The question addressed here is what biaxial strain in the (110) plane gives BP (zinc blende) a volume per atom of 12.13 Å³, to within 0.02 Å³. Each step is a calculation with GFN1-xTB, carried out in tblite. The available settings are limited to -0.75, 0, +0.75 and +1.5 %.

A first calculation at 0 % returns 11.97 Å³.

The current value is too low, and stretching a crystal usually gives it more volume. The search therefore continued with +1.5 %, which produced 12.27 Å³.

The last two runs, joined by a straight line, point to about +0.80 %. Taking the nearest available setting, +0.75 %, gives 12.12 Å³.

The value is accepted, being within the tolerance, and the search ends.